Which biaxial strain in the (0001) plane gives PtBiSb (R3) a volume per atom of 24.028 Å³? A deviation of up to 0.020 Å³ is accepted. The volume per atom is calculated with r2SCAN in VASP 6.6.1. The choice of setting is limited to -1.5, -1, -0.5 and 0 %.

A first calculation at 0 % gives 24.382 Å³. So far the result is too high. We know that stretching a crystal usually gives it more volume. That points to -1 %, which gives 24.145 Å³. The linear estimate from the last two runs is about -1.49 %. We take -1.5 %, the nearest available, and obtain 24.020 Å³. This is within the tolerance. The search ends.